# Search over biaxial strain in the (001) plane for a target volume per atom in PbTe (rock salt)

Task for PbTe (rock salt): tune the biaxial strain in the (001) plane until the volume per atom hits 35.8 Å³, within 0.1 Å³. All runs use PET-OMat-S in UPET. We can run the calculations only at -1, -0.5, 0, +0.5 and +1 %.

We begin with 0 %, which yields 35.5 Å³. So far the value is too low, and stretching a crystal usually gives it more volume. This points to +1 % as the next setting. It gives 36.1 Å³. The linear estimate from the last two runs points to +0.50 %. We run at +0.5 %, the closest setting we have, and get 35.8 Å³. This is within the tolerance, so the search stops here.

Here are the runs from this entry, in the order they ran.

```
strain (%)  volume per atom (Å³)
0                           35.5
1                           36.1
0.5                         35.8
```